Setting the minimum direct gap of Ga2AsP (R3m) through the biaxial strain in the (0001) plane

Which biaxial strain in the (0001) plane gives Ga2AsP (R3m) a minimum direct gap of 1.25 eV, within 0.02 eV? Runs with HSE06@PBE in GPAW 26.7.0 settle the question. The crystal structures were relaxed with PBE beforehand. Calculations are available only at the following settings: 0, +0.75, +1.5 and +2.25 %.

A first run is made at 0 %. It gives 1.48 eV. A value that is too high at an extreme setting leaves one direction open. The search moves to +0.75 %, which gives 1.39 eV.

A linear estimate from the last two runs points to about +1.92 %. The closest setting available is +2.25 %, which gives 1.09 eV. By a linear estimate, the target lies at about +1.45 %. The next run uses the nearest available setting, +1.5 %, and gives 1.25 eV. This is within the tolerance, which ends the search after four runs.

The complete sequence of runs is summarised below.

\begin{tabular}{lr}
\hline
strain (\%) & minimum direct gap (eV) \\
\hline
0 & 1.48 \\
0.75 & 1.39 \\
2.25 & 1.09 \\
1.5 & 1.25 \\
\hline
\end{tabular}